Search over biaxial strain in the (001) plane for a chosen minimum direct gap of ZnTe (zinc blende)

Question: at which biaxial strain in the (001) plane does the minimum direct gap of ZnTe (zinc blende) reach 1.722 eV, within 0.010 eV? Answered with HSE06@PBE calculations in GPAW 26.7.0. The calculations used structures previously relaxed with PBE. The available settings are -1, 0, +1 and +2 %, and no runs can be made at other values.

Initial setting 0 % gives 1.920 eV.

The value is above the target, and the direction is not yet known. Second run at -1 % gives 1.941 eV.

The step went the wrong way, so the next run is at +1 %. Result: 1.818 eV.

A straight line through the last two runs reaches the target at about +2.6 %. Nearest available setting: +2 %, giving 1.719 eV.

That lies close enough to the target of 1.722 eV, and the search stops here after four runs.